The question was which of these 10 crystals of four elements has a formation energy of -0.28 eV/atom, give or take 0.04 eV/atom. I ran the candidates one by one with PBE in GPAW 26.7.0. Here are the candidates with their known mean atomic masses:

```
candidate     structure  mean atomic mass (u)
TiCd2SiO6        P4/mmm                  39.7
ScGeSbS4          I-4m2                  52.5
Ba2TaSbS6           R-3                  77.0
Cd2Pt10AsP       I4/mmm                 163.0
MoSnPbC            P3m1                 108.5
Ca2ZnCdSe4       P4/mmm                  71.7
AlIn4AsP4            Cm                  68.5
Na3Ag3Au2Se4         Cm                  91.9
V4Co4Si3Sn        P-43m                  53.5
Ga3In2Sb2As3         Cm                  90.7
```

Earlier results for crystals of four elements show that those with a higher mean atomic mass mostly have a higher formation energy. I used that to pick the next candidate.

The first run was for MoSnPbC. It gave a formation energy of 0.88 eV/atom. The result was above the target. So I went to a lower mean atomic mass and chose V4Co4Si3Sn (53.5 u). That gave -0.42 eV/atom. That is too low, so I picked a crystal with a higher mean atomic mass: AlIn4AsP4, at 68.5 u. It gave -0.31 eV/atom. This one fits, so I stopped here.